The strain along [111] under uniaxial stress at which the volume per atom of BAs (zinc blende) attains 13.934 Å³, to within 0.020 Å³, is to be determined. For this purpose, calculations are carried out with MACE-MPA-0 using MACE 0.3.16. The settings open to calculation are restricted to 0, +1.5, +3 and +4.5 %.

The starting point is 0 %, for which 13.877 Å³ is found.

Because the current result is too low and stretching a crystal usually gives it more volume, the search proceeds to +1.5 %. The value found there is 13.979 Å³.

No setting meets the tolerance. The settings 0 % and +1.5 % are neighbours, and their results enclose the target of 13.934 Å³ without either coming close enough. Of the two, +1.5 % comes closest, giving 13.979 Å³. Interpolating linearly between them, the target would be reached at about +0.8 %.